Screening crystals that contain selenium by density of states near the Fermi level

Which of 15 crystals that contain selenium has a density of states near the Fermi level of 1.003 states/eV per atom, within 0.030 states/eV per atom? The density of states near the Fermi level is calculated with LDA in FLEUR, one candidate at a time. The crystal structures were relaxed beforehand with PBEsol. Each candidate's mean atomic mass, known beforehand, is given below.

```
candidate,mean atomic mass (u)
CoSe2 (Pnnm),72.29
Hg4Se3S (Pm-3m),133.92
In4Se3S (Pm-3m),91.03
NaTiSe2 (R-3m),57.20
Fe2SeS (P-6m2),55.68
VAuSeO (Pmm2),85.72
Ba2NiWSe6 (Fm-3m),99.10
Fe2TeSe (P-6m2),79.57
Cd2TeSe (R-3m),107.85
Li2CoSe2 (P-4m2),46.15
MnHgSeS (R3m),91.64
CdSnTeSe (Pmm2),109.42
VAgSeO (Pmm2),63.45
Ni2TeSe (P-6m2),80.99
Ba2Zr2Te3Se3 (Amm2),107.68
```

For crystals that contain selenium, earlier results link a higher mean atomic mass to a lower density of states near the Fermi level in most cases, which helps pick the next candidate.

The search starts with Ba2NiWSe6, which gives 0.692 states/eV per atom. The result falls short of the target, so a crystal with a lower mean atomic mass follows. CoSe2, with 72.29 u, gives 0.822 states/eV per atom. The last result is too low. A lower mean atomic mass points to Fe2SeS (55.68 u), which gives 1.009 states/eV per atom. A match. Search finished after three runs.